The question here is which of 9 films with (0001) faces that contain antimony has an ionisation energy of 5.071 eV, within 0.090 eV. The ionisation energy is calculated for one candidate at a time with PBEsol in VASP. From earlier calculations, the mean nearest-neighbour distance is available for every candidate. These values appear in the table that follows.

| candidate | crystal structure | film | mean nearest-neighbour distance (Å) |
|---|---|---|---|
| K3Sb(0001) | P6_3/mmc | 21.4 Å | 3.52 |
| Na3Sb(0001) | P6_3/mmc | 14.2 Å | 3.09 |
| CaZn2Sb2(0001) | – | 8 Å, Zn at the surface | 2.81 |
| CaMg2Sb2(0001) | – | 8 Å, Mg at the surface | 2.86 |
| Sb(0001) | R-3m | 3.7 Å | 2.94 |
| CaCd2Sb2(0001) | – | 8 Å, Cd at the surface | 2.85 |
| YbMg2Sb2(0001) | P-3m1 | 7.4 Å | 2.84 |
| CaPb2Sb2(0001) | – | 8 Å, Pb at the surface | 3.10 |
| Si15Sb2N18(0001) | – | 7 Å, Sb at the surface | 1.79 |

As earlier results for films with (0001) faces that contain antimony show, those with a larger mean nearest-neighbour distance tend to have a lower ionisation energy, which serves as a guide in choosing candidates.

A first calculation for Si15Sb2N18(0001) yields 5.251 eV. Since the value is too high, a crystal with a larger mean nearest-neighbour distance is chosen next. This is YbMg2Sb2(0001), with 2.84 Å, and it gives 3.954 eV. Too low a result points to a smaller mean nearest-neighbour distance, and CaZn2Sb2(0001), at 2.81 Å, is calculated next, yielding 5.074 eV. The tolerance is satisfied, which identifies this crystal as the one the search was looking for.